# A search among crystals that contain aluminium for a chosen transverse speed of sound

Among 12 crystals that contain aluminium, I looked for one with a transverse speed of sound of 2.883 km/s, within 0.070 km/s, calculating the transverse speed of sound with LDA in CP2K 2026.2 for one candidate at a time.

Each candidate's mean atomic mass, known in advance, is given below:

```
candidate    structure  mean atomic mass (u)
Al2GaAg3Se6         C2                  76.8
AlGaIn2N4        P-42m                  47.8
Al3Bi2As          P3m1                  95.6
AlGa2As2P         P3m1                  57.9
Al3AsP2           Imm2                  36.3
Al2Ga2SbAs3       Cmm2                  67.5
Al2GaInSb4       P-4m2                  90.7
GaAlP2           P-4m2                  39.7
Al2GaSb3          P3m1                  81.5
LaAlGa           P-6m2                  78.5
AlB2AsP2         I-4m2                  30.9
AlInSbAs          P3m1                  84.6
```

For crystals that contain aluminium, earlier results indicate that the transverse speed of sound is mostly lower where the mean atomic mass is higher. The choice of candidates followed this.

The first calculation, for GaAlP2, gave 3.980 km/s. That is too high, so I took a crystal with a higher mean atomic mass next: Al2Ga2SbAs3, with a mean atomic mass of 67.5 u. It gave 2.930 km/s. That result identifies the crystal I was looking for, and no further candidates were examined.